A bulk modulus to order: choosing from crystals of two elements

I had 11 crystals of two elements and wanted one with a bulk modulus of 48.0 GPa, give or take 9.0 GPa. Using MACE-MPA-0 in MACE, I calculated the bulk modulus for one candidate after another. For each candidate, the volume per atom is known from earlier calculations. Here are the values.

```
candidate    structure  volume per atom (Å³)
MnSb4             C2/m                  27.3
Ti5Ru3          P4/mmm                  15.0
NaF          rock salt                  13.3
FeNi7            Fm-3m                  11.0
CaB6             Pm-3m                  10.1
IrO2            rutile                  11.1
NiPt            P4/mmm                  13.4
HfC        zinc blende                  16.0
SnS          rock salt                  25.1
Nb2W3             Fmmm                  16.8
NbZn2      cubic Laves                  15.2
```

Earlier results for crystals of two elements show that those with a larger volume per atom mostly have a lower bulk modulus, and I used this to guide my choice.

The first candidate is HfC, and its bulk modulus comes out as 145.0 GPa.

The value is too high, so the next candidate has a larger volume per atom: SnS, at 25.1 Å³, giving 57.9 GPa.

The linear estimate from the last two results is a volume per atom of about 26.1 Å³. MnSb4, with 27.3 Å³, is nearest among those left and gives 33.9 GPa.

So the trail goes cold. The rule behind my search, read together with the values already in hand, points to a volume per atom somewhere from 25.1 Å³ to 27.3 Å³. None of the untried crystals has one there. Of everything I computed, SnS came nearest, with 57.9 GPa.